The strain along [001] under uniaxial stress required for a chosen minimum direct gap in Nb2O5 (C2/m)

We wish to determine the strain along [001] under uniaxial stress for which Nb2O5 (C2/m) has a minimum direct gap of 3.368 eV, allowing a tolerance of 0.008 eV. Each trial is a calculation with r2SCAN, carried out in VASP. Runs may be carried out at -1.2, 0, +1.2 and +2.4 %, and at no other settings.

We begin at 0 %, which yields 3.311 eV. Because the value is too low and its dependence on the setting is not yet known, a second run follows at +2.4 %. It gives 3.421 eV. A straight line through the last two runs reaches the target at about +1.2 %. The nearest available setting is +1.2 %, which gives 3.366 eV. This value is close enough to 3.368 eV, and the search is complete after three runs.